**The pressure needed for a given volume per atom of B6AsN5 (Cm)**

The question here is at which pressure the volume per atom of B6AsN5 (Cm) reaches 6.99 Å³, within 0.02 Å³. Calculations with PET-MAD-S 1.6 in UPET 0.3.1 answer it. Since the calculations can only be done at 0, 4, 8 and 12 GPa, the question really comes down to which of these settings gets closest.

The first run, at 0 GPa, gives 7.05 Å³. The current result is too high, and pressure lowers the volume per atom. Putting those two together, the next setting to try was 4 GPa. It gave 6.95 Å³. Neither 0 GPa nor 4 GPa gives a value within the tolerance, although the target of 6.99 Å³ lies between their results and they are adjacent settings. The closest is 4 GPa, with 6.95 Å³. A linear estimate places the target at about 2.4 GPa.